The question here is at which share of Ti replaced by Si the mean nearest-neighbour distance of TiRu (CsCl type) comes to 2.5563 Å, to within 0.0060 Å. Calculations with PBEsol in Quantum ESPRESSO 7.5 are used to find it. For this question, results are available only for 0, 25, 50, 75 and 100 %.

We begin at 0 %, which gives 2.6365 Å. Too high at the first, end-of-range setting. That leaves settings on one side only. The next, 25 %, gives 2.6023 Å. If we draw a straight line through the last two results, it meets the target near 59 %. We therefore run at 50 %, the closest available setting, and obtain 2.5709 Å. The last step went the right way but not far enough, so we go further, to 100 %. This gives 2.5192 Å. Fitting a straight line to the last two points, we expect the target at roughly 64 %. The closest available choice, 75 %, yields 2.5406 Å. Between 50 % and 75 % there is no further setting to try, and the target of 2.5563 Å sits between their results without either one being close enough. We therefore report 50 %, whose result of 2.5709 Å is the closer one. If the value changed linearly between the two, the target would be reached at about 62 %.